ZrH2 (I4/mmm): which pressure gives a minimum optical phonon frequency of 1172.27 cm⁻¹, to within 7.00 cm⁻¹? Calculations with PBEsol in Quantum ESPRESSO 7.5 should answer this. The available settings are 0, 5, 10 and 15 GPa. No runs are possible between or beyond them.

First run at 0 GPa: 1068.73 cm⁻¹. A value below the target at the end of the range leaves only one direction open. The run with 10 GPa comes next and gives 1172.35 cm⁻¹. That meets the target of 1172.27 cm⁻¹ within tolerance. No further runs needed. An interpolation between the runs puts the exact value of 1172.27 cm⁻¹ at about 9.99 GPa.